Aim of this series: the strain along [001] under uniaxial stress giving BaTiO3 (C222_1) a minimum direct gap of 2.253 eV within 0.004 eV, found from runs with PBE in VASP 6.6.1. Only the settings 0, +0.5, +1 and +1.5 % were available for runs.

A first calculation at +1 % gave 2.227 eV. Since the value was too low and one run gave no direction, the next run was placed at +0.5 %. Result: 2.198 eV.

Fitting a straight line to the last two runs gave about +1.45 %. The closest setting on hand, +1.5 %, was run next and gave 2.255 eV. That met the target within the tolerance. The search was closed after three runs.